## Which share of In replaced by Ta gives In (bcc) the wanted density of states near the Fermi level

At what share of In replaced by Ta does the density of states near the Fermi level of In (bcc) come to 1.247 states/eV per atom within 0.040 states/eV per atom? I determined this with PBEsol calculations in VASP. The available runs cover 0, 37.5, 50, 87.5 and 100 % and nothing in between.

At 50 % the result is 0.983 states/eV per atom.
That is too low, and one run does not tell me which way to go, so I try 87.5 % next. It gives 1.012 states/eV per atom.
I go further in the same direction, to 100 %, and obtain 1.253 states/eV per atom.
This lies close enough to the target of 1.247 states/eV per atom, and I stopped after three runs.

All runs described above are listed below in the order I made them.

```
share replaced (%)  DOS within 0.4 eV of the Fermi level (states/eV per atom)
50                                                                      0.983
87.5                                                                    1.012
100                                                                     1.253
```